At which strain along [010] under uniaxial stress does the uniaxial stress of Si3C2 (Cm) come to 2.204 GPa? The tolerance is 0.400 GPa. Runs are done with PBE in GPAW 26.7.0. The choice is limited to -1.6, -0.8, +0.8 and +1.6 %. Runs at other settings are not possible.

At −0.8 %, the first calculation gives −2.119 GPa. Current value: too low. Since more stretching needs more tensile stress, the search moves toward +1.6 %. The run at +1.6 % gives 3.826 GPa. By a straight line through the last two results, the target lies near +0.95 %. +0.8 % is the closest setting available. It yields 1.967 GPa. This is within the tolerance. The search ends here.

Here are the runs, in the order in which they were done.

```
strain (%)  uniaxial stress (GPa)
−0.8                       −2.119
1.6                         3.826
0.8                         1.967
```